Which of these 9 crystals of space group P-4m2 has a band gap of 1.3 eV, within 0.1 eV? To answer that, the candidates were calculated one at a time with HSE06@PBE in GPAW. The structures were not relaxed with the same method. That step had been done with PBEsol beforehand.

The mean atomic mass of every candidate was known beforehand. Here it is:

| candidate | mean atomic mass (u) |
|---|---|
| TaInO4 | 59.96 |
| ZnCdSe2 | 83.93 |
| In2AsP | 83.88 |
| GaAl3N4 | 25.84 |
| Be4Te3Se | 62.23 |
| ZrSi3O8 | 25.29 |
| HfSiO4 | 45.10 |
| ZrHf3Se8 | 104.87 |
| LaNbO4 | 49.30 |

A helpful pattern from earlier work on crystals of space group P-4m2 is that those with a higher mean atomic mass mostly have a smaller band gap. We can use that to decide which candidate to try. I started with GaAl3N4, which gives 4.6 eV. That is too high, so the next candidate should have a higher mean atomic mass: In2AsP, with a mean atomic mass of 83.88 u. It gives 0.8 eV. The result is below the target. I therefore moved to a crystal with a lower mean atomic mass, namely Be4Te3Se (62.23 u), which gives 2.5 eV. So the search ends here with no hit. It is worth seeing how that conclusion is reached. The results and the guiding rule together say the wanted crystal should have a mean atomic mass between 62.23 u and 83.88 u, and when I checked the candidates we had not run yet, none of them fell between those values. The closest result was In2AsP's, at 0.8 eV.